Finding the thickness of a film with (110) faces at which Na2Se (antifluorite) reaches a target minimum direct gap

At which thickness of a film with (110) faces does the minimum direct gap of Na2Se (antifluorite) reach 2.935 eV, within 0.005 eV? I answer this with HSE06@PBE calculations in GPAW. Before these calculations, all structures were relaxed with r2SCAN. Runs are available at 4.8, 9.7, 14.5 and 19.3 Å and at no other settings.

I start at 19.3 Å and obtain 2.916 eV. My first run used the setting at one end of the range, and its result came out too low. That leaves only settings on one side, so I ran 14.5 Å next, which gives 2.933 eV. That is within the tolerance, so the search ends here.